The question is at what pressure the bulk modulus of CdSe (wurtzite) reaches 58.4 GPa, to within 0.9 GPa. It is answered by calculations with PBEsol in VASP. The set-up allows 0, 1, 2 and 4 GPa only, so any answer has to come from one of these.

Starting at 0 GPa, the result is 52.2 GPa. Value too low on the first run, at the limit of the range. With only one side left to try, 2 GPa is the obvious next step. It returns 61.3 GPa.

Drawing a straight line through the last two points puts the target near 1.4 GPa. We run the nearest available setting, 1 GPa, and get 56.7 GPa. No setting hits the target. 1 GPa and 2 GPa are neighbours and 58.4 GPa lies between their results, but neither is within the tolerance. Closest is 1 GPa at 56.7 GPa. A straight line between the two reaches 58.4 GPa at about 1.4 GPa.